**Finding the strain along [111] under uniaxial stress at which InSb (rock salt) reaches a set transverse strain**

The question is at which strain along [111] under uniaxial stress the transverse strain of InSb (rock salt) comes to -0.348 %, within 0.040 %. The runs use PET-MAD-S 1.6 in UPET 0.3.1. The choice of setting is limited to -1, -0.5, +0.5 and +1 %.

The first run, at -0.5 %, gives 0.184 %. The value so far is too high. Since a crystal that is stretched in one direction usually shrinks across it, the next setting is +1 %. It gives -0.341 %. This lies within the tolerance. The search is complete after two runs.